# Search over thickness of a film with (11-20) faces for a chosen electron affinity of ScAlGaN3 (P3m1)

The electron affinity of ScAlGaN3 (P3m1) depends on the thickness of a film with (11-20) faces, and HSE03 runs in the unnamed code are used to find where it reaches 2.34 eV, within 0.01 eV. A prior relaxation with PBEsol provided the crystal structures for these calculations. Runs are available only at the following settings: 4.8, 6.4, 8.1 and 9.7 Å.

At 9.7 Å, the first run yields 2.26 eV. With the first run at an end of the range and its value too low, only one direction is left to explore. The workflow continues with 6.4 Å: 2.36 eV. Between 6.4 Å and 9.7 Å the result crosses the target, so 8.1 Å is tried next and gives 2.34 eV. This is within the tolerance of the target, and the search ends after three runs.